Which of the single layers that contain selenium meets a set electron affinity

Among 9 single layers that contain selenium, we look for an electron affinity of 5.108 eV within 0.040 eV. Candidates are run one after another with PBE in SIESTA 5.4.2.

From earlier calculations, the band gap of every candidate is already known:

| candidate | band gap (eV) |
|---|---|
| GaSe | 1.76 |
| Bi2TeSe2 | 1.10 |
| Mo2SeS3 | 1.58 |
| MnBi2Se4 | 0.75 |
| Y2Se3 | 2.14 |
| Bi6Te6Se2S | 0.95 |
| BiSbSe3 | 0.66 |
| Zr2TeSe3 | 0.30 |
| Bi6Te6SeS2 | 0.97 |

For single layers that contain selenium, earlier results mostly pair a larger band gap with a smaller electron affinity. Candidates are picked with this in mind.

The first candidate is Bi2TeSe2, with an electron affinity of 4.871 eV. Below target, so we choose a smaller band gap. MnBi2Se4 (0.75 eV) gives 4.592 eV. The rule of thumb fails for MnBi2Se4, whose result moved away from the target. Band gap is not everything, so we keep going. With the result too low, we turn to Zr2TeSe3, which has a smaller band gap (0.30 eV). Result: 5.325 eV. The value lies above the target. Next is BiSbSe3, whose band gap of 0.66 eV is larger, and it gives 5.128 eV. The search is therefore over: this crystal meets 5.108 eV.